Our task is to find, among 8 crystals of space group P6_222, a crystal with a minimum direct gap of 7.611 eV, within 0.300 eV. Each candidate gets its own HSE06 calculation in VASP 6.6.1. We don't relax the structures in these runs. That step uses PBE, a different method, and happens first. We already know the mean atomic mass of every candidate, so we list it here:

| candidate | mean atomic mass (u) |
|---|---|
| SnO2 | 50.2 |
| SnS2 | 60.9 |
| SnSe2 | 92.2 |
| SiO2 | 20.0 |
| CO2 | 14.7 |
| TiO2 | 26.6 |
| CrSi2 | 36.1 |
| MoSi2 | 50.7 |

Here the mean atomic mass helps us. For crystals of space group P6_222, earlier results show that a higher mean atomic mass mostly means a smaller minimum direct gap, so we pick candidates accordingly. Our first calculation, for CO2, gives a minimum direct gap of 8.392 eV. That is too high, so we pick a crystal with a higher mean atomic mass: SiO2, at 20.0 u, which gives 7.439 eV. That is the one we want, so we stop the search after two runs.